The task is to find, among 12 crystals that contain lead, a crystal with a formation energy of -0.61 eV/atom, within 0.10 eV/atom. The formation energy is computed for one candidate after another, using LDA in GPAW. We already have the mean atomic mass for each crystal. It is shown in the table.

```
candidate     structure  mean atomic mass (u)
SnPbTeSe          I-4m2                   133
MgCdPb2P4           I-4                    84
CdPbSeS             R3m                   108
VInPb2O6         P4/mmm                    68
ZrTiPb2O6          P4mm                    65
TiSnPb2O6          P4mm                    68
Li2AgPb           F-43m                    82
SiPbC2            P-6m2                    65
SnPbBi2             R3m                   186
WPbO4            I4_1/a                    76
LiPbBi     half-Heusler                   141
SrTi2PbO6         I-42m                    49
```

We can use a trend found in earlier results for crystals that contain lead. In these crystals, the formation energy is mostly higher where the mean atomic mass is higher. That guides our choice.

The search begins with VInPb2O6, which gives -1.79 eV/atom. The last result lies below the target. We pick CdPbSeS, since its mean atomic mass of 108 u is higher. Its result is -0.54 eV/atom. The tolerance is met. We have found the crystal after two runs.